Using SIESTA and PBE, we look for the biaxial strain in the (0001) plane at which the calculated mean nearest-neighbour distance of TiSiC2 (P6_3mc) equals 1.9321 Å, allowing a deviation of 0.0009 Å. The calculations in this exercise can only be run at the following settings: -3, -2, -1 and 0 %.

As a starting point we take 0 %, and the result is 1.9348 Å. Since the value is too high and stretching a crystal usually moves its atoms apart, there is no need to test settings on the other side. The next run, at -2 %, produces 1.9256 Å.

A straight line through the last two runs reaches the target at about -0.6 %. The nearest available setting is -1 %, and it gives 1.9301 Å. Although the target of 1.9321 Å lies between the results for -1 % and 0 %, which are neighbours among the available settings, neither result is close enough to count. The best we can report is -1 %, giving 1.9301 Å. Interpolating linearly between the two results suggests that the target would be reached at about -0.6 %.